To identify a crystal with a surface energy of 1.943 J/m² (tolerance 0.080 J/m²) among 11 films with (100) faces, PET-MAD-S 1.6 calculations were run in UPET 0.3.1 for one candidate at a time.

Earlier calculations had given the mean nearest-neighbour distance of every candidate. These values are collected in the following table.

```
candidate	crystal structure	film	mean nearest-neighbour distance (Å)
WMoN2(100)	Pnnm	4.9 Å	2.09
CaSn(100)	Cmcm	7.2 Å	3.03
LaYSi(100)	I4/mmm	6.7 Å	3.04
ZrTi(100)	Pmmn	7.6 Å	2.91
TlAuSe2(100)	I-4m2	5.5 Å	2.61
LaIrSi3(100)	I4mm	8.6 Å	2.52
Cu2AgSn(100)	Pmmn	8.8 Å	2.62
TiPdSi2(100)	Pmn2_1	5.9 Å	2.49
OsB2(100)	Pmmn	4.3 Å	1.87
AlGa4N5(100)	I-4	14.1 Å	1.88
Pd2SiGe(100)	P2_1	14.8 Å	2.47
```

The choice was guided by earlier results for films with (100) faces, in which a larger mean nearest-neighbour distance mostly went with a lower surface energy.

The first candidate was LaYSi(100), for which the surface energy came out as 1.057 J/m². The value was below the target. A crystal with a smaller mean nearest-neighbour distance, Cu2AgSn(100) at 2.62 Å, was calculated next and yielded 0.864 J/m². For Cu2AgSn(100), the value moved away from the target in spite of the rule of thumb. Other factors besides the mean nearest-neighbour distance evidently played a role, and further candidates were calculated. As the last result was too low, the search moved to a smaller mean nearest-neighbour distance and took WMoN2(100) (2.09 Å), giving 1.985 J/m². With this result, the crystal that was looked for had been found.